### Tuning the mean nearest-neighbour distance of AlGaAsN (Pmm2) by strain along [100] under uniaxial stress

The aim was to find the strain along [100] under uniaxial stress at which the mean nearest-neighbour distance of AlGaAsN (Pmm2) came to 2.0950 Å, within 0.0007 Å. The runs used r2SCAN in the unnamed code. Only a fixed set of settings was available for the simulations: -0.75, 0, +0.75 and +1.5 %.

The first run, at 0 %, gave 2.0967 Å. The value so far was too high. Since stretching a crystal usually moves its atoms apart, the next run used -0.75 %, which gave 2.0930 Å. The target of 2.0950 Å lay between the results for -0.75 % and 0 %, two neighbouring settings, but neither came within the tolerance. The closer of the two was 0 %, at 2.0967 Å. A straight line between the two results reached the target at about -0.34 %.